Which of 11 crystals with the half-Heusler structure that contain oxygen has a band gap of 2.93 eV, to within 0.10 eV? Calculations with HSE06 in VASP, one candidate at a time, answer this. For the structures, we used geometries relaxed with PBE.

The table below gives the mean atomic mass of each candidate, which is already known.

| candidate | mean atomic mass (u) |
|---|---|
| InAgO | 79.56 |
| CeSO | 62.73 |
| KLiO | 20.68 |
| TiSO | 31.98 |
| KCuO | 39.55 |
| ZrSO | 46.43 |
| NaAgO | 48.95 |
| KNaO | 26.03 |
| KAgO | 54.32 |
| HfSO | 75.52 |
| AgAuO | 106.95 |

For crystals with the half-Heusler structure that contain oxygen, previous results suggest that the band gap is usually smaller when the mean atomic mass is higher. This steers the search.

Starting with ZrSO, the result is 2.24 eV.

Too low, then, so we look for a lower mean atomic mass and pick TiSO (31.98 u). The result is 0.96 eV.

Against the rule of thumb, TiSO ends up further from the target. The mean atomic mass is therefore only part of the picture, and the search continues. Since the value is too low, a crystal with a lower mean atomic mass comes next. That is KLiO, at 20.68 u, and it yields 3.65 eV.

The last two results, taken on a straight line, reach the target at a mean atomic mass of approximately 23.70 u. The candidate closest to this value is KNaO (26.03 u), for which the result is 2.98 eV.

This is the crystal we were looking for, so the search ends here.